Which biaxial strain in the (010) plane gives FeNi6Pt (Pmm2) a volume per atom of 11.292 Å³ within 0.020 Å³? Runs with PBEsol in VASP answer this. Runs are possible only at -1, 0, +1 and +2 %.

At 0 %: 11.154 Å³. As stretching a crystal usually gives it more volume, a value that is too low points to +1 %. That run gives 11.280 Å³. That matches 11.292 Å³ within tolerance, and the search stops here, after two runs.